Finding the pressure that gives H2C3S2 (P2_1/c) a wanted minimum direct gap

We look for the pressure that brings the minimum direct gap of H2C3S2 (P2_1/c) to 0.64 eV, allowing a deviation of 0.03 eV. The runs are LDA calculations carried out in VASP. The calculations use crystal structures that had already been relaxed with another method, r2SCAN+D3(BJ). Calculations are available only at 0, 2, 4, 6 and 8 GPa, so the answer has to be chosen from among these settings.

We begin at 0 GPa and obtain 1.16 eV.
We started at one end of the available settings, and the value there is too high. Only the settings on the opposite side can help, so the next run uses 4 GPa and yields 0.79 eV.
A straight line through the last two runs reaches the target at about 5.6 GPa. The nearest available setting is 6 GPa, which gives 0.66 eV.
That is the answer: 6 GPa, with a value of 0.66 eV, meets the target of 0.64 eV, found after three runs.